## Finding the pressure at which V (bcc) reaches a target volume per atom

To answer at which pressure the volume per atom of V (bcc) reaches 12.814 Å³ within 0.030 Å³, runs with PBE in Quantum ESPRESSO 7.5 are carried out. Within this work, runs are possible at 0, 2.5, 5, 7.5 and 10 GPa and at no other settings.

Starting at 0 GPa, the calculation gives 13.459 Å³. It is known that pressure lowers the volume per atom. With the present value too high, the next run therefore uses 2.5 GPa, which yields 13.280 Å³. Drawing a straight line through the last two results puts the target at about 9.0 GPa, so the next run is at 10 GPa, the nearest setting available. It gives 12.804 Å³. With this value inside the tolerance, the search is complete after three runs.